The question here is at which strain along [100] under uniaxial stress the volume per atom of Ga4In4SbAs7 (Amm2) reaches 27.36 Å³, within 0.02 Å³. We answer it with PET-OMat-S calculations in UPET 0.3.1. Only the settings -2.4, -1.6, -0.8 and 0 % were available for the runs.

The first run, at 0 %, gives 27.46 Å³.

With the value too high, the choice of the next setting follows from the fact that stretching a crystal usually gives it more volume. Accordingly, -0.8 % is tried next, and it yields 27.36 Å³.

The search is therefore complete after two runs.